Setting the volume per atom of TaNbN2 (P-6): a search over biaxial strain in the (0001) plane

The question is which biaxial strain in the (0001) plane brings the volume per atom of TaNbN2 (P-6) to 11.29 Å³, within 0.01 Å³. Calculations with MACE-MPA-0 in MACE answer it. The available settings are limited to -1.5, -1, -0.5 and 0 %.

The search begins at 0 %, with a result of 11.35 Å³. The value is too high. Since stretching a crystal usually gives it more volume, the next setting is -1 %, which gives 11.23 Å³. The last two runs, joined by a straight line, put the target near -0.50 %. The run at -0.5 %, the closest setting available, gives 11.29 Å³. This is within tolerance. The search ends.